This entry records the search for a crystal, among 12 crystals that contain magnesium, with a volume per atom of 13.352 Å³, within 0.700 Å³. The volume per atom is calculated with LAK in VASP 6.6.1, one candidate at a time. The values of the mean atomic mass, known beforehand for all candidates, are given in the table below.

```
candidate	structure	mean atomic mass (u)
MgH2	Pa-3	8.77
Mg2TiGeO6	R3	26.51
RbMgF3	cubic perovskite	33.35
MgCdSeS	Pmm2	61.94
MgCdS2	R-3m	50.21
Mg2Bi2O7	C2/m	52.60
MgAu	CsCl type	110.64
MgSnN2	R3m	42.76
SrMg2Pb	P4/mmm	85.86
Mg3SeO2	P-3m1	30.65
Mg6TeSe5	C2/m	55.69
La3MgO	Pm-3m	91.41
```

Among crystals that contain magnesium, earlier results indicate that a higher mean atomic mass mostly goes with a larger volume per atom. The choice of candidates follows this trend. The initial calculation, for Mg2TiGeO6, returns 10.134 Å³. Too low. The search turns to MgSnN2, whose mean atomic mass of 42.76 u is higher, and finds 14.265 Å³. From the last two results, a linear estimate suggests a mean atomic mass of about 39.17 u. The nearest candidate still available is RbMgF3, with a mean atomic mass of 33.35 u. It returns 13.304 Å³. The result is within the tolerance, and the search ends with this crystal.